To pin down the biaxial strain in the plane normal to [001] at which BeTe (zinc blende) had a pressure of 2.61 GPa, within 0.20 GPa, a series of LDA runs was made in the unnamed plane-wave code. Only a fixed set of settings was available for the simulations: -3, -2.5, -1.5, -0.5, +0.5, +1, +1.5, +2 and +2.5 %.

The search began at −1.5 %, which gave 1.21 GPa. With the current value too low, the search drew on a basic fact: stretching a crystal lowers the pressure in it. Following it, the next run was made at −3 % and gave 2.57 GPa. This settled it: −3 % gave 2.57 GPa, meeting the target of 2.61 GPa after two runs.